Task: find the biaxial strain in its plane that gave BN (single layer) a mean nearest-neighbour distance of 1.4369 Å, to within 0.0020 Å. The calculations were done with LDA in CP2K. Calculations were limited to the settings 0, +1, +2 and +3 %.

A first run was made at +2 %. It gave 1.4659 Å. Given a value that was too high, and given that stretching a crystal usually moves its atoms apart, the search moved to 0 %. The calculation returned 1.4371 Å. The value was within the tolerance of the target, which ended the search.